Finding the biaxial strain in the (001) plane at which Al5CuWMo (P4/mmm) reaches a target mean nearest-neighbour distance

We sought the biaxial strain in the (001) plane at which the mean nearest-neighbour distance of Al5CuWMo (P4/mmm) reaches 2.6419 Å, within 0.0040 Å, using PW91 calculations in VASP. Within this study, runs can be made at -1.6, -0.8, 0, +0.8 and +1.6 % and at no other setting.

At 0 %, the initial calculation yields 2.6720 Å. At this stage the result was too high. It is known that stretching a crystal usually moves its atoms apart, so -1.6 % was chosen next, giving 2.6293 Å. At -0.8 %, the setting closest to the linear estimate of -1.13 %, the result is 2.6507 Å. The search ended without a match. Although the target of 2.6419 Å falls between the results for -1.6 % and -0.8 %, which are adjacent settings, both lie outside the tolerance. Of the two, -0.8 % comes closest (2.6507 Å). A straight line between them reaches the target at roughly -1.13 %.